Search for a target ionisation energy among films that contain aluminium

Using r2SCAN in VASP, the ionisation energy of 9 films that contain aluminium is calculated one candidate at a time until one lies within 0.080 eV of 5.825 eV. Before these calculations, all structures had been relaxed with PBEsol. The table below lists the band gap of each candidate from earlier calculations.

| candidate | crystal structure | film | band gap (eV) |
|---|---|---|---|
| AlPS4(100) | I-4 | 8.3 Å | 2.3 |
| AlH3(11-20) | R-3c | 11.0 Å | 2.6 |
| YScAlN3(11-20) | P3m1 | 4.8 Å | 0.9 |
| Al2GaSb3(11-20) | P3m1 | 8.7 Å | 0.9 |
| AlP(110) | zinc blende | 7.7 Å | 1.7 |
| AlGa3As2P2(010) | Cm | 9.8 Å | 1.1 |
| AlBiO3(11-20) | R3c | 5.4 Å | 2.8 |
| AlAs(110) | zinc blende | 10.0 Å | 1.1 |
| La2ScAlO6(11-20) | R-3 | 5.6 Å | 4.3 |

The choice is guided by earlier results for films that contain aluminium, in which a larger band gap mostly coincides with a higher ionisation energy. For the first candidate, YScAlN3(11-20), the ionisation energy comes out as 3.469 eV. The value is too low, so we turn to AlBiO3(11-20), whose band gap is larger at 2.8 eV. Its result is 4.653 eV. The result falls short of the target. The next candidate therefore has a larger band gap: La2ScAlO6(11-20) (4.3 eV), which gives 6.076 eV. For the target of 5.825 eV, the computed values and the search rule place the required band gap between 2.8 eV and 4.3 eV. No remaining candidate has band gap in this range, so the search was stopped after three runs. The nearest value obtained was 6.076 eV, for La2ScAlO6(11-20).